Consider 13 crystals that contain hafnium. Using PBEsol in GPAW 26.7.0, we calculate the formation energy candidate by candidate until one reaches -1.92 eV/atom within 0.10 eV/atom.

Each candidate is listed below together with its mean atomic mass, which is known beforehand.

| candidate | structure | mean atomic mass (u) |
|---|---|---|
| ZrHf2IrSi4 | Pm | 94.10 |
| KSrHfBiO6 | P4/nmm | 61.02 |
| Hf3Ti2Si3 | P6_3/mcm | 89.43 |
| ZrHfAl2Au2 | P-62m | 119.60 |
| HfGe2 | Cmcm | 107.92 |
| HfWO4 | Cmmm | 71.05 |
| Sr3Zr2HfO9 | Cmmm | 51.19 |
| Hf3As4 | I-43d | 119.31 |
| Hf3NbO8 | P-4m2 | 63.03 |
| Hf2NbCN2 | I4mm | 81.65 |
| HfNbPb2O6 | P4/mmm | 78.18 |
| ZrHf2SnSe8 | I-42m | 99.89 |
| BaHfAl6Ni4 | P6/mmm | 59.37 |

Among crystals that contain hafnium, earlier results show that a higher mean atomic mass mostly goes with a higher formation energy. This trend helps us decide which candidate to try next.

The first candidate is Hf3NbO8, and its formation energy comes out as -3.24 eV/atom. This is too low, so we turn to a crystal with a higher mean atomic mass: ZrHf2IrSi4, whose mean atomic mass is 94.10 u. It gives -0.71 eV/atom. A straight line through the last two results puts the target at a mean atomic mass of about 79.24 u. Of the candidates left, HfNbPb2O6 comes nearest with 78.18 u, and it gives -2.27 eV/atom. If the last two results are joined by a straight line, the target falls at a mean atomic mass of about 81.75 u. The remaining candidate closest to this is Hf2NbCN2, with 81.65 u, and we find -1.41 eV/atom. We now check whether any candidate remains worth computing. The results collected so far, interpreted through the rule that guided the search, indicate that the wanted crystal has a mean atomic mass between 78.18 u and 81.65 u. Among the untried candidates there is none with a mean atomic mass in that range, so the search for -1.92 eV/atom ends here after four runs. The closest value we reached was -2.27 eV/atom, belonging to HfNbPb2O6.